**Screening crystals that contain titanium for a given shear modulus**

The aim is to find, among 12 crystals that contain titanium, one with a shear modulus of 63 GPa, within 6 GPa. Candidates are calculated one after the other with PET-OMat-S in UPET 0.3.1. Earlier calculations give the formation energy of each candidate:

<table>
<tr><th>candidate</th><th>formation energy (eV/atom)</th></tr>
<tr><td>MgTiBi2S6 (R3)</td><td>-0.7962</td></tr>
<tr><td>Ti2AlAg (I4/mmm)</td><td>-0.1702</td></tr>
<tr><td>Ti3GaN4 (Pm-3m)</td><td>-1.2446</td></tr>
<tr><td>TiNbAl3PtRu4 (Amm2)</td><td>-0.6882</td></tr>
<tr><td>TiNiSi (half-Heusler)</td><td>-0.7502</td></tr>
<tr><td>CaTiGa4 (P6/mmm)</td><td>-0.3119</td></tr>
<tr><td>HfTi5W2C8 (C2/m)</td><td>-0.6800</td></tr>
<tr><td>HfTi5C3N3 (Pm)</td><td>-1.3555</td></tr>
<tr><td>HfTi2V2Si3 (Pmmm)</td><td>-0.3925</td></tr>
<tr><td>Ti2PtSi2 (P4/mbm)</td><td>-0.9001</td></tr>
<tr><td>Ti2V2Si3Sn (Pm)</td><td>-0.3578</td></tr>
<tr><td>ZrTiWC2 (R3m)</td><td>-0.5964</td></tr>
</table>

Among crystals that contain titanium, a higher formation energy has mostly gone with a lower shear modulus in earlier results. The search uses this as a guide.

For Ti2AlAg, the first candidate, the shear modulus is 37 GPa. The value is too low. The candidate Ti2V2Si3Sn has a lower formation energy, -0.3578 eV/atom, and its result is 62 GPa. This crystal is the one sought, and the search stops after two runs.